For ZrTiI2N2 (Pmm2), we look for the strain along [100] under uniaxial stress at which the minimum direct gap comes to 0.30 eV, allowing 0.01 eV either way. We use PBE+D3(BJ) in GPAW 26.7.0 for each calculation. One practical point before we go on: calculations can be done only at -2.4, -1.6, -0.8 and 0 %.

At 0 %, the first calculation gives 0.42 eV. Here is what we know so far: the first run used the end of the range, and its value is too high. The remaining settings all lie on one side of it. Trying −0.8 % next, we get 0.38 eV. The linear estimate from the last two runs is about −2.40 %. The closest setting we can use is −2.4 %, which gives 0.30 eV. This falls within the tolerance, so the search is finished.